Biaxial strain in the (100) plane and the density of MgZnO2 (Cm)

This section determines the biaxial strain in the (100) plane at which the density of MgZnO2 (Cm) reaches 4.242 g/cm³, within 0.005 g/cm³. The question is answered by calculations with r2SCAN in the unnamed code. Only the settings -1, 0, +1 and +2 % are accessible to calculation.

The starting point is +2 %, which gives 4.218 g/cm³. The result so far is too low. The relation that stretching a crystal usually lowers its density determines the side on which the search continues, and the calculation at +1 % yields 4.244 g/cm³. This result meets the target of 4.242 g/cm³: at +1 %, the value is 4.244 g/cm³. The search required two runs in total.